## Locating a target value of band gap among crystals of space group Cm

The aim of this search is to identify, among 8 crystals of space group Cm, one whose band gap equals 4.00 eV to within 0.10 eV. Each candidate was calculated individually with GPAW 26.7.0 at the r2SCAN level. The crystal structures had previously been relaxed with PBE. The following table gives the known mean atomic mass for every candidate.

| candidate | mean atomic mass (u) |
|---|---|
| Zr2TiPb3O9 | 66.39 |
| Al2GaP3 | 36.10 |
| Sc3InO6 | 34.57 |
| Ta3NbAs6P2 | 95.60 |
| HfIn2GeO7 | 53.89 |
| In2SiGeO7 | 40.21 |
| AlIn4As5 | 86.09 |
| Zn3AlGa2In3O12 | 42.81 |

The choice of the next candidate draws on earlier results for crystals of space group Cm, in which a higher mean atomic mass was mostly accompanied by a smaller band gap. Starting with AlIn4As5, the calculated band gap is 0.31 eV. The result is under the target, so we moved to Sc3InO6, a crystal with a lower mean atomic mass (34.57 u). Its value is 3.97 eV. This is the crystal sought, identified after two runs.